Tuning the minimum direct gap of TaAlSiGeO8 (I-4m2) by biaxial strain in the (001) plane

This section describes a search for the biaxial strain in the (001) plane that brings the minimum direct gap of TaAlSiGeO8 (I-4m2) to 5.908 eV, with a tolerance of 0.006 eV. All runs use HSE06@PBE in GPAW 26.7.0. These calculations were performed on structures that had already been relaxed at the r2SCAN level. Only the settings -0.5, 0, +0.5 and +1 % are available for runs.

Starting at 0 %, the first result is 5.988 eV. The result is too high, and one run does not show which way the setting should be changed. A second run is therefore made at +1 %, giving 5.907 eV. The search therefore ends, the target of 5.908 eV having been reached within the tolerance after two runs. The setting at which exactly 5.908 eV would be reached is estimated at about +0.988 % by interpolating between the runs.